This search looks for the strain along [1-100] under uniaxial stress at which the minimum optical phonon frequency of Te (P3_121) equals 74.6 cm⁻¹, with a tolerance of 0.7 cm⁻¹. The calculations are done with PET-OMAD-S in UPET 0.3.1. Only the settings 0, +0.75, +1.5 and +2.25 % can be computed.

Starting at 0 %, the calculation returns 79.5 cm⁻¹.

A value too high at the extreme setting leaves settings on one side only. Of these, +0.75 % comes next. Its result is 74.7 cm⁻¹.

The search ends here, after two runs. The result is within the tolerance.